Goal: the biaxial strain in the (0001) plane that brings the band gap of HfSeS (P3m1) to 0.746 eV, within 0.020 eV. Each run is a calculation with PBE+D3(BJ) in GPAW. The setup allows runs at -1.5, 0, +1.5 and +3 %, with no settings in between or beyond these.

Starting at 0 %, the calculation gives 0.542 eV.

That is too low. With one run it is not yet clear which way to go, so a second run is made at +3 %. It gives 0.749 eV. This meets the target of 0.746 eV within the tolerance, which ends the search.